Which of 12 crystals of three elements has a density of 4.4 g/cm³ within 0.1 g/cm³? Density is calculated one candidate at a time with WC in GPAW.

Known mean atomic mass of each candidate:

```
candidate  structure  mean atomic mass (u)
Al2PtIr       P4/mmm                   110
AgHF2           R-3m                    37
MgGaNi2      Heusler                    53
Sc3C2Br        P-3m1                    40
HfSiO4          Cmmm                    45
RbMnBi        P4/nmm                   116
TiMoGe2        P-6m2                    72
AgGaS2          P3m1                    60
MgZn3S4        P-43m                    44
Nb6As5P        P-62m                    80
ZnSnO3           R-3                    46
Ga3SbAs2       I-4m2                    80
```

Earlier results for crystals of three elements show that a higher mean atomic mass mostly goes with a higher density. This guides the choice of candidates.

First candidate: RbMnBi, 5.9 g/cm³. The result is too high, which points to a lower mean atomic mass. The next candidate is therefore Al2PtIr, with a mean atomic mass of 110 u, and it gives 13.1 g/cm³. Contrary to the rule of thumb, Al2PtIr moved the result away from the target. Something besides mean atomic mass matters here. The search goes on. Being too high, this calls for a candidate with a mean atomic mass that is lower. AgHF2, at 37 u, gives 4.4 g/cm³. This crystal is the one looked for, and the search ends here.